For Cu3Au (Cu3Au type), the task is to tune the biaxial strain in the (001) plane until the density is 12.04 g/cm³ to within 0.01 g/cm³. The calculations were done with PET-MAD-S 1.6 in UPET. Only 0, +1.2, +2.4 and +3.6 % are available as settings for the runs, so intermediate values can't be checked directly.

I started at +1.2 % and got 12.17 g/cm³. The current value is too high, and stretching a crystal usually lowers its density. That makes +2.4 % the sensible next step. It gave 12.09 g/cm³. Drawing a straight line through the last two results puts the target at roughly +3.2 %. The closest available setting, +3.6 %, gives 12.04 g/cm³. That's within the tolerance, so the search is done.

Here is the complete set of runs in the order they were made:

```
strain (%)  density (g/cm³)
1.2                   12.17
2.4                   12.09
3.6                   12.04
```